Calculations with PBE+D3(BJ) in CP2K are carried out at several settings of strain along [001] under uniaxial stress in order to determine where the mean nearest-neighbour distance of InBi (P4/nmm) reaches 3.1436 Å, within 0.0004 Å. The set of admissible settings is restricted to -2.4, -1.2, 0, +1.2 and +2.4 %.

At 0 %, the starting point, the calculation returns 3.1450 Å. The value exceeds the target, but one run alone does not indicate the direction of change. A second calculation at +2.4 % gives 3.1423 Å. The straight line through the two latest results crosses the target at about +1.2 %. Accordingly, the next run is made at +1.2 %, the closest available setting. It gives 3.1437 Å. The result matches the target within the tolerance, and the workflow stops after three runs.